## Search among crystals that contain tin for a prescribed effective electron mass

From a set of 12 crystals that contain tin, a crystal with an effective electron mass of 0.85 mₑ, within 0.03 mₑ, is to be found by successive PBEsol calculations with VASP 6.6.1.

The minimum direct gap of each candidate, as known from earlier calculations, is listed in the following table.

```
candidate   structure  minimum direct gap (eV)
Mg2GeSnO6          Cm                    0.566
TiSnS4            I-4                    1.225
Si2GeSnO8         P-1                    2.458
Si2SnC3         I-4m2                    1.630
ZnCdSn4O10       Amm2                    0.852
SnSiO3            R-3                    3.027
KLaSn2O6        I-42m                    1.694
SiGeSnSe6          P2                    0.315
KBaNbSnO6       F-43m                    3.234
ZnSnSeS          P3m1                    0.661
Sn2O3          P2_1/c                    1.385
SrSnS3           Pnma                    0.999
```

In previous results for crystals that contain tin, the minimum direct gap and the effective electron mass tend to rise together, so a larger minimum direct gap is taken to indicate a larger effective electron mass when candidates are selected.

Calculation of the first candidate, KLaSn2O6, gives 0.32 mₑ.

The value falls short of the target, so a candidate with a larger minimum direct gap is chosen. For SnSiO3 (3.027 eV), 0.86 mₑ is obtained.

A value of 0.86 mₑ is obtained for SnSiO3, which meets the target of 0.85 mₑ, and the search is concluded after two runs.